It is to be determined at which biaxial strain in its plane the mean nearest-neighbour distance of HfTeSe (single layer) is 2.8036 Å, with a tolerance of 0.0020 Å. PET-OMat-S calculations in UPET 0.3.1 are used for this. The runs are limited to 0, +1.5, +3 and +6 %, and no other settings can be calculated.

A first run was made at +1.5 %, giving 2.7676 Å. With the value so far being too low, the search is moved towards +6 %, because stretching a crystal usually moves its atoms apart. This run gives 2.8042 Å. This agrees with the target of 2.8036 Å within the tolerance. The search is therefore completed, after two runs.